Which of 12 crystals that contain gallium has a mean nearest-neighbour distance of 2.4766 Å, within 0.0200 Å? The mean nearest-neighbour distance is calculated with PET-OMat-S in UPET, one candidate at a time.

The following table lists the mean atomic mass of each candidate, which is already known.

```
candidate    structure  mean atomic mass (u)
Al2Ga3InN6          Cm                  38.5
Al3Ga2As5           C2                  59.5
ScGaO3            C2/m                  32.5
AlGa2Sb2P        I-4m2                  73.5
Al3Ga3Bi2N4         Cm                  63.7
ZnGa2Se4         I-42m                  74.4
Ga5As4P            I-4                  67.9
AlGaIn2As3P       Pmm2                  72.8
Sc5Ga2N7          R-3m                  33.0
YSc2Ga2N5         R-3m                  38.8
Ga2Co3Sn2         Immm                  79.1
Ga3SbPN           Imm2                  62.7
```

Within crystals that contain gallium, earlier data show that crystals with a higher mean atomic mass mostly also have a larger mean nearest-neighbour distance. This is used to direct the search.

The first candidate is Al2Ga3InN6, whose mean nearest-neighbour distance comes out as 1.9392 Å.

The result falls short of the target, so the search turns to a higher mean atomic mass. With Ga2Co3Sn2, whose mean atomic mass is 79.1 u, the value is 2.5113 Å.

A linear estimate places the target at a mean atomic mass of about 76.6 u. Among the remaining candidates, ZnGa2Se4 is nearest with 74.4 u, and its result is 2.4674 Å.

This crystal is the one sought, and the search ends here.